### Tuning the pressure to reach a chosen volume per atom in ZnSnTe2 (R-3m)

Take ZnSnTe2 (R-3m). We change its pressure until the volume per atom is 25.08 Å³, within 0.08 Å³. The calculations are PBEsol, done in GPAW. There are runs at 0, 1, 2, 3 and 4 GPa. Those are the only settings we can use.

Start with 0 GPa. The value comes out at 26.29 Å³.

Right now we are too high. From physics, pressure lowers the volume per atom. So the next run should use 2 GPa. That run gives 25.41 Å³.

A linear estimate from the last two points puts the target near 2.8 GPa. We run at 3 GPa, the closest available setting. That gives 25.03 Å³.

This is close enough to 25.08 Å³. We are done, after three runs.